# Finding the right biaxial strain in the (10-10) plane for a chosen mean nearest-neighbour distance in Mg5ZnO6 (P31m)

The question is simple: for which biaxial strain in the (10-10) plane does the mean nearest-neighbour distance of Mg5ZnO6 (P31m) come to 1.9838 Å, within a margin of 0.0007 Å? Calculations with rigid-ion Morse in LAMMPS supply the answer. The choice is limited, as the calculations can be carried out only at 0, +1, +2 and +3 %.

The opening run is made at 0 % and returns 1.9750 Å.

So far the value is too low. Since stretching a crystal usually moves its atoms apart, the next setting to try is +2 %, which gives 1.9842 Å.

The result is within the tolerance, so the search finishes after two runs.

To hit 1.9838 Å exactly, interpolation between the runs suggests a setting of about +1.91 %.